The strain along [100] under uniaxial stress that gives CoNiSi2 (P2_1) a chosen volume per atom

Here, PBEsol calculations in VASP locate the strain along [100] under uniaxial stress that gives CoNiSi2 (P2_1) a volume per atom of 10.650 Å³ to within 0.007 Å³. Only the settings -3.6, -2.4, -1.2 and 0 % are available for this search.

A first run at 0 % returns 10.786 Å³. The value so far is too high. Since stretching a crystal usually gives it more volume, the search moves to −2.4 %, which gives 10.695 Å³. By a linear estimate from the last two runs, the target lies at about −3.6 %. At the nearest setting, −3.6 %, the result is 10.651 Å³. With this result inside the tolerance, the search concludes after three runs.